For VSnS4 (P3m1), the biaxial strain in the (0001) plane is varied until the mean nearest-neighbour distance reaches 2.460 Å, within 0.001 Å. Each value comes from PBE+D3(BJ) in GPAW. Runs are only possible at the settings -2.25, -1.5, -0.75 and 0 %.

We start at 0 % and obtain 2.470 Å.

Stretching a crystal usually moves its atoms apart. With the value so far too high, the search continues at -0.75 %, which yields 2.464 Å.

From a linear estimate the target lies at about -1.25 %. Running at the nearest setting, -1.5 %, yields 2.458 Å.

The search ends without a match. The target of 2.460 Å falls between the results of the neighbouring settings -1.5 % and -0.75 %, and both miss it by more than the tolerance. -1.5 % comes closest, at 2.458 Å. Linear interpolation puts the target near -1.25 %.